Finding the biaxial strain in the (001) plane that gives CdTe (zinc blende) its target volume per atom

For CdTe (zinc blende), we are looking for the biaxial strain in the (001) plane that gives a volume per atom of 33.81 Å³ within 0.08 Å³. Each run is a Stillinger-Weber calculation in LAMMPS. We can carry out the calculations at -1.5, 0, +1.5 and +3 %, and at no other settings.

We started at 0 % and got 34.43 Å³.

So far the result is too high. Since stretching a crystal usually gives it more volume, we moved to -1.5 % next, and that gave 33.85 Å³. That is within the tolerance, so the search ends here after two runs.